The task is to find the share of Te replaced by S at which HgTe (zinc blende) has a mean nearest-neighbour distance of 2.551 Å, to within 0.010 Å. Calculations with PBEsol, run in VASP 6.6.1, are used for this. Only the settings 0, 25, 50, 75 and 100 % can be computed.

At 0 %, the starting point, the result is 2.822 Å. An extreme setting was used first, and the value it produced is above the target. Because no setting lies further out, the search proceeds inward to 25 %, which gives 2.680 Å. From a linear estimate based on the last two runs, the target should be reached at roughly 48 %. The nearest available setting is 50 %, so the next run is made there. It gives 2.642 Å.

The change was in the right direction but too small. Going on to 100 % gives 2.550 Å. Since this value is within the tolerance, no further run is needed. In total, the search took four runs. Linear interpolation between the runs places the exact value 2.551 Å at roughly 99.5 %.